## Adjusting the strain along [010] under uniaxial stress to give AlGa3O6 (Cm) a chosen minimum direct gap

For AlGa3O6 (Cm), the task is to find the strain along [010] under uniaxial stress at which the minimum direct gap comes to 4.61 eV, give or take 0.01 eV. The runs were done with HSE06@PBE in GPAW. The structures were not relaxed with the same method. That step had been done with PBEsol beforehand. One thing to be aware of is that the setting cannot be varied freely. Runs are possible at -2, -1, 0, +1 and +2 % and at no other values.

Starting at 0 %, the value is 4.53 eV. That lies below the target, and from one run there is no way to know the right direction. So I checked +1 %, and it gives 4.47 eV. If the value changed linearly, the target would be reached near -1.3 %. So the next run is at -1 %, the nearest setting available, giving 4.57 eV. A straight line through the last two runs reaches the target at about -1.8 %. The nearest setting available is -2 %, which gives 4.62 eV. This is close enough to the target of 4.61 eV, and the search ends after four runs.